Searching crystals of two elements for a target volume per atom

Among 8 crystals of two elements, the aim is to find one with a volume per atom of 14.115 Å³, within 0.600 Å³, by calculating the volume per atom with AM05 in VASP 6.6.1 for one candidate after another.

Each candidate's mean atomic mass is known beforehand and appears in the table below.

```
candidate,structure,mean atomic mass (u)
WMo,P4/nmm,139.9
Cu7Pd,Fm-3m,68.9
Mo4N3,I4/mmm,60.8
GaSb,zinc blende,95.7
Ga2O3,R-3,37.5
AlCu,R-3m,45.3
YS,rock salt,60.5
LaP,rock salt,84.9
```

For crystals of two elements, earlier results indicate that the volume per atom is mostly larger where the mean atomic mass is higher. The search uses this as a guide.

Calculated first, Ga2O3 gives 10.213 Å³. Too low a result calls for a higher mean atomic mass, and Mo4N3, with 60.8 u, gives 10.700 Å³. That is too low, so a crystal with a higher mean atomic mass comes next: Cu7Pd, whose mean atomic mass is 68.9 u. It gives 11.808 Å³. Linear estimation from the last two results suggests a mean atomic mass of about 85.8 u. Nearest among those left is LaP, with 84.9 u, which gives 26.752 Å³. Taken together, the results so far and the rule guiding the search place the sought crystal at a mean atomic mass between 68.9 u and 84.9 u. None of the candidates not yet computed falls in that range, so the search closes after four runs without a match. The nearest value came from Cu7Pd, at 11.808 Å³.